**Tuning the band gap of GaBP2 (P3m1) by biaxial strain in the (0001) plane**

At which biaxial strain in the (0001) plane does the band gap of GaBP2 (P3m1) equal 1.19 eV, within 0.02 eV? HSE06@PBE calculations in GPAW are used to answer this. The crystal structures had been relaxed with PBEsol before these calculations. Runs are available at -1.6, -0.8, 0, +0.8 and +1.6 % and at no intermediate or further settings.

Starting at 0 %, the calculated value is 1.02 eV. Because the value is too low and one point does not give the direction, the next run is at -1.6 %. The result is 0.80 eV. A linear estimate based on the last two runs gives +1.24 %. This is rounded to the nearest available setting, +1.6 %, which gives 1.19 eV. This meets the target within the tolerance. The search stops here, with three runs made in total.